Tuning the density of TaNbO5 (P2/m) by strain along [010] under uniaxial stress

The aim was to find the strain along [010] under uniaxial stress at which TaNbO5 (P2/m) attained a density of 4.621 g/cm³ within 0.010 g/cm³. Calculations were performed with SevenNet-l3i5 in SevenNet 0.13.0. Only the settings -2.25, -1.5, -0.75 and 0 % were available for the calculations.

A first calculation was performed at 0 % and yielded 4.566 g/cm³. It is known that stretching a crystal usually lowers its density. As the current value was too low, -0.75 % was tried next and yielded 4.624 g/cm³. The result was accordingly accepted as matching the target of 4.621 g/cm³, and the search was stopped.